**A search through crystals of three elements for a specific volume per atom**

Out of 10 crystals of three elements, the goal is one with a volume per atom of 15.65 Å³, within 0.60 Å³. Candidates are calculated one after another with PBE in VASP.

The table below gives the known mean atomic mass of each candidate.

```
candidate  structure  mean atomic mass (u)
SnPb2S3        P-3m1                 104.9
MgGeSe3         R-3c                  66.8
SiB4N         P4/mmm                  14.2
Li3ReBi         R-3c                  83.2
MgSnN         P4/mmm                  52.3
KMg2Ti      P6_3/mmc                  33.9
Ti3SnO8        P-4m2                  32.5
Zn2Si3N3       P-4m2                  32.1
Nb2SnSe       P4/mmm                  95.9
Be4Te3S        P-43m                  56.4
```

Looking at earlier results for crystals of three elements, the ones with a higher mean atomic mass mostly show a larger volume per atom, so the mean atomic mass serves as a guide in the choice. The calculation for Zn2Si3N3, the first candidate, gives 12.15 Å³. To bring the value up, the next candidate needs a higher mean atomic mass. That is MgSnN, with 52.3 u, which gives 15.46 Å³. So this crystal is the one, found after two runs.